Question: which of these 13 crystals of space group F-43m reaches a band gap of 2.5 eV, within 0.1 eV? We answer it with WC in GPAW, one candidate per run. The structures used here come from an earlier relaxation with r2SCAN, which is another method. For every candidate, the mean atomic mass is known in advance. Here it is.

```
candidate    mean atomic mass (u)
MgIn4CdS8                      61
Li2GaAu                        70
Ta4InTe4Se4                   128
LiCdPtSn                      108
NaSrHfNbO6                     48
Li2AgBi                        83
MgSc4ZnSe8                     64
BaNaTiNbO6                     40
TiAlCoRu                       59
Mg2SeS                         40
K2GaBO4                        28
ZrHfV4                         79
BaLiTiNbO6                     38
```

This rule holds for crystals of space group F-43m in earlier results: if the mean atomic mass is higher, the band gap is mostly smaller. It guides the search. The first candidate is Li2AgBi. The calculation gives 0.0 eV. This is too low. So we pick a crystal with a lower mean atomic mass: K2GaBO4, with 28 u. It gives 3.4 eV. Too high. We move to a higher mean atomic mass and choose NaSrHfNbO6, whose mean atomic mass is 48 u. The result is 2.5 eV. This value is close enough to 2.5 eV. We have found our crystal.